### Finding a target minimum direct gap within crystals that contain antimony

The task is to find, among 12 crystals that contain antimony, a crystal whose minimum direct gap is 2.8 eV, within 0.1 eV. Each candidate is calculated in turn with HSE06@PBE as implemented in GPAW 26.7.0. Prior to these calculations, the structures were relaxed with PBEsol.

The mean atomic mass of each candidate is already known and is listed below.

```
candidate          mean atomic mass (u)
LaCd2SbO6 (R-3)                    58.1
Rb3Sb (Fm-3m)                      94.5
AlIn2SbP2 (I-4m2)                  73.4
AlSbP2 (Cm)                        52.7
Al3GaSb4 (P-43m)                   79.7
AlGa2Sb3 (P3m1)                    88.6
In2SbCl (Pmn2_1)                   96.7
Bi2Sb2Te5S (Cm)                   133.2
AlGaSbN3 (Cc)                      43.4
AlGa2Sb3 (C222_1)                  88.6
Ga4Sb2AsP (Cm)                     78.5
LiSbS3 (R3c)                       45.0
```

Earlier results for crystals that contain antimony show a tendency for the minimum direct gap to be smaller when the mean atomic mass is higher. This is used to guide the selection.

1. For AlGa2Sb3 (C222_1), the first candidate, the minimum direct gap comes out as 1.1 eV.
2. The value falls short of the target, so we turn to a lower mean atomic mass and calculate AlGaSbN3 (43.4 u), which yields 2.8 eV.

The search thus ends with this crystal, which meets the target within the tolerance.